At what biaxial strain in the (111) plane does the Fermi velocity of AlNi (CsCl type) reach 7.44 ×10⁵ m/s, to within 0.01 ×10⁵ m/s? We answer this with PBEsol calculations in VASP. Since calculations could be done at -1.6, -0.8, 0, +0.8 and +1.6 % only, the question must be answered among these values.

A first calculation at 0 % yields 7.41 ×10⁵ m/s.

Too low so far. Since one run alone does not show which way to go, a second one follows at −0.8 %, yielding 7.44 ×10⁵ m/s. This is within the tolerance, so the search ends here.